## Finding the pressure that gives CaLiAlAg (F-43m) a chosen mean nearest-neighbour distance

The question is which pressure brings the mean nearest-neighbour distance of CaLiAlAg (F-43m) to 2.8294 Å, within 0.0060 Å. Calculations with PBE in GPAW 26.7.0 answer it. Runs are possible only at 0, 2.5, 5, 7.5 and 10 GPa.

The first run, at 0 GPa, gives 2.9755 Å. So far the result is too high. Since pressure usually brings the atoms closer together, the next setting is 5 GPa. It gave 2.8814 Å. The linear estimate from the last two runs is about 7.8 GPa. The closest setting on offer is 7.5 GPa. The result is 2.8460 Å. The last step helped but fell short. At 10 GPa, further along, the result is 2.8153 Å. Settings 7.5 GPa and 10 GPa are neighbours. Their results enclose 2.8294 Å. Neither is within the tolerance. The nearest result belongs to 10 GPa: 2.8153 Å. A linear estimate gives about 8.9 GPa.